**Adjusting the strain along [11-20] under uniaxial stress to set the minimum direct gap of KNbO3 (R3m)**

The question was at which strain along [11-20] under uniaxial stress the minimum direct gap of KNbO3 (R3m) would reach 2.70 eV, within 0.03 eV. Calculations with LDA in ABINIT were used to answer it. The calculations started from structures that had already been relaxed with PBE. No settings other than -2.4, -1.6, -0.8 and 0 % could be used for the runs.

The search began at 0 %, where the value came out at 3.30 eV.

The first run used the extreme setting at one end of the available range, and its value was already too high. Only settings on one side of it could therefore bring the value down, and the next run used -1.6 %, which gave 2.91 eV.

A straight line through the two most recent runs met the target at roughly -2.46 %. Since -2.4 % was the nearest available setting, it was taken next. It gave 2.70 eV.

This result met the target of 2.70 eV within the tolerance, which ended the search after three runs.